A search among films that contain tantalum for a chosen ionisation energy

I sought, among 14 films that contain tantalum, a crystal with an ionisation energy of 7.129 eV within 0.100 eV. The ionisation energy was computed with PBEsol in Quantum ESPRESSO, one candidate at a time. I begin with the band gap of the candidates, known from earlier calculations and given in the table below.

```
candidate         crystal structure    film  band gap (eV)
Ba2TaBiO6(010)                 C2/m  12.1 Å           2.47
HfTa2O6(11-20)                P-3m1   5.4 Å           0.18
LiLa2TaO6(010)               P2_1/c  11.5 Å           3.53
ScTaO4(001)                    C2/m   6.5 Å           3.91
Ta3N5(001)                     Cmcm  10.2 Å           1.18
TiTaO4(110)                  I4_1md   9.5 Å           0.16
Na2TaNbO6(11-20)                R-3   5.5 Å           3.47
Ta2O5(001)                     C2/c   8.0 Å           2.97
Li4TaAlO6(010)                 Amm2  10.3 Å           3.26
LiTaO3(100)                    Cmcm  13.2 Å           3.71
TaInO4(010)                    P2/c   5.8 Å           2.86
TaAgO3(11-20)                  R-3c  10.9 Å           1.88
TaAgS3(001)                    Pnma  18.4 Å           0.40
TaAlO4(001)                    C2/m   6.2 Å           4.34
```

My choice is guided by earlier results for films that contain tantalum, in which those with a larger band gap mostly also show a higher ionisation energy.

For TiTaO4(110), the first candidate, I obtain 4.636 eV. Since the value falls short of the target, the next candidate should have a larger band gap. I chose TaInO4(010) (2.86 eV) and obtained 7.187 eV. This crystal is the one sought, and two runs were enough to find it.